Target: a band gap of 2.01 eV for FeS2 (Pnnm), to within 0.02 eV. Variable: biaxial strain in the (001) plane. Calculations: HSE06, VASP. Lattice parameters and atomic positions come from an earlier relaxation with PBE. Calculations are available only at -1.5, 0, +1.5 and +3 %.

Run 1: 0 %, result 2.11 eV. Above target, direction unknown. A second run at +1.5 % gives 2.00 eV. The deviation from the target 2.01 eV is within the tolerance, so the search stops here.